Tuning the mean nearest-neighbour distance of Na3CoO3 (I-43m) by strain along [001] under uniaxial stress

Aim: find the strain along [001] under uniaxial stress at which Na3CoO3 (I-43m) has a mean nearest-neighbour distance of 2.0316 Å (tolerance 0.0007 Å). Method: SevenNet-l3i5, run in SevenNet. The available settings are -2.25, -1.5, -0.75 and 0 %. No runs are possible between or beyond them.

At −2.25 % the result is 2.0185 Å.

The result is too low, and stretching a crystal usually moves its atoms apart. Moved to −1.5 % accordingly, which gives 2.0231 Å.

A straight line through the last two runs reaches the target at about −0.11 %. Nearest available setting is 0 %, which gives 2.0319 Å.

This is close enough to 2.0316 Å, so the search ends here, after three runs.